Using MACE 0.3.16 with MACE-MPA-0, the shear modulus was computed candidate by candidate to find which of 12 crystals of three elements comes to 103.2 GPa within 4.0 GPa.

The volume per atom of each candidate, known from earlier calculations, is listed in the following table.

```
candidate  structure  volume per atom (Å³)
CaScSi        P4/nmm                  24.2
SrMnIn2       I4/mmm                  26.8
TaMoC2        P4/mmm                  10.9
MgZrBi2         R-3m                  27.5
TaNbSi          Ima2                  16.2
Fe3Co2Pt7      P-4m2                  14.3
AlGa2As3        P3m1                  23.5
ScAgS2         I-42d                  24.7
SrMnSi2       I4/mmm                  20.8
Ta10SiGe5       Fmm2                  16.4
TiAl2Co          R3m                  14.4
Ca3SiO         Pm-3m                  21.7
```

For crystals of three elements, earlier results indicate that the shear modulus is mostly lower where the volume per atom is larger. This relation was used to choose candidates. To begin, SrMnSi2 is taken, giving a shear modulus of 30.1 GPa. Since the value falls short, a candidate with a smaller volume per atom comes next. That is Fe3Co2Pt7 (14.3 Å³), which gives 103.2 GPa. This crystal is therefore the one sought, and the search ends here.